We want the lattice parameter a of Ge (diamond) to be 5.60 Å, within 0.01 Å. The question is which share of Ge replaced by Si gives this. Calculations with PBE in Quantum ESPRESSO answer it. Calculations are available only at 0, 12.5, 50, 75 and 100 %.

At 100 %, the first calculation gives 5.47 Å.

Step 2. The value from the first run is too low. That run used an end setting, so all remaining settings lie on one side of it. We take 75 % next. The result is 5.53 Å.

By a linear estimate, the target is reached at about 46 %. We take 50 %, the nearest setting. The run gives 5.60 Å.

That is within the tolerance, and no further run is needed.